## Tuning the mean nearest-neighbour distance of ZnS (zinc blende) through the strain along [111] under uniaxial stress

I ask at which strain along [111] under uniaxial stress the mean nearest-neighbour distance of ZnS (zinc blende) reaches 2.3215 Å, within 0.0004 Å, and answer this with PBEsol calculations in VASP 6.6.1. For this question I was limited to -1, -0.5, 0, +0.5 and +1 %.

A first calculation at 0 % results in 2.3204 Å. At this point my result was too low. It is known that stretching a crystal usually moves its atoms apart, so the next setting I chose was +1 %, and it yielded 2.3228 Å. From a linear estimate based on the last two runs, I expect the target near +0.46 %. I run the closest available setting, +0.5 %, and obtain 2.3215 Å. The result agrees with 2.3215 Å within the tolerance, which concluded the search. In total I made three runs.

The runs are summarized below in the order in which they were made.

```
strain (%)  mean nearest-neighbour distance (Å)
0                                        2.3204
1                                        2.3228
0.5                                      2.3215
```